Among 10 crystals of space group P-42m, I want the one whose minimum direct gap comes to 0.5 eV within 0.1 eV. The minimum direct gap is calculated with PBE in SIESTA, candidate by candidate. The volume per atom of every candidate is known from earlier calculations. I list them here.

```json
[
  {"candidate": "CaMgZn2O4", "volume per atom (Å³)": 13.6},
  {"candidate": "MgZn2GeO4", "volume per atom (Å³)": 13.5},
  {"candidate": "Al2GaInN4", "volume per atom (Å³)": 12.3},
  {"candidate": "MgZn2SnO4", "volume per atom (Å³)": 14.2},
  {"candidate": "ScGaB2N4", "volume per atom (Å³)": 9.2},
  {"candidate": "ScGaIn2N4", "volume per atom (Å³)": 14.8},
  {"candidate": "YAl2GaN4", "volume per atom (Å³)": 12.8},
  {"candidate": "Y2ScGaN4", "volume per atom (Å³)": 15.8},
  {"candidate": "MgZn2CdO4", "volume per atom (Å³)": 13.5},
  {"candidate": "ScAl2GaN4", "volume per atom (Å³)": 12.0}
]
```

My choice follows earlier results for crystals of space group P-42m, in which a larger volume per atom mostly came with a smaller minimum direct gap.

For ScAl2GaN4, the first candidate, the minimum direct gap is 3.2 eV.

Above target, so I go to Y2ScGaN4, with a larger volume per atom of 15.8 Å³, and get 0.5 eV.

That is the one. I stop here.